**Searching crystals that contain magnesium for a target minimum direct gap**

Which of these 10 crystals that contain magnesium has a minimum direct gap of 3.820 eV, within 0.100 eV? We calculate the minimum direct gap one candidate at a time with TPSS in VASP. For the geometry, we relied on structures relaxed earlier with PBEsol. For guidance we have the mean atomic mass of all candidates, as follows:

| candidate | mean atomic mass (u) |
|---|---|
| MgTiS3 (R-3) | 33.7 |
| Mg2Cd3O5 (I-4m2) | 46.6 |
| MgCdC2O6 (R-3) | 25.7 |
| MgTiO3 (R-3) | 24.0 |
| MgHfAl4N6 (Cm) | 32.9 |
| MgTiSe3 (R-3) | 61.8 |
| BaMgAg2P2O8 (P-3m1) | 40.5 |
| SrMg2Bi2 (P-3m1) | 110.8 |
| KNaMg2As2 (P4mm) | 43.4 |
| MgCd5Te6 (P3m1) | 112.7 |

We lean on earlier results for crystals that contain magnesium, in which a higher mean atomic mass mostly goes together with a smaller minimum direct gap.

Our first calculation, for KNaMg2As2, gives 1.208 eV. To bring the value up to the target, we chose a crystal with a lower mean atomic mass, namely MgCdC2O6 at 25.7 u. The result is 4.820 eV. Drawing a straight line through the two latest results, the target should sit at a mean atomic mass of roughly 30.6 u. Among those left, MgHfAl4N6 is nearest at 32.9 u. Its result is 3.886 eV. That matches the target of 3.820 eV, so this crystal is our answer and the search is done.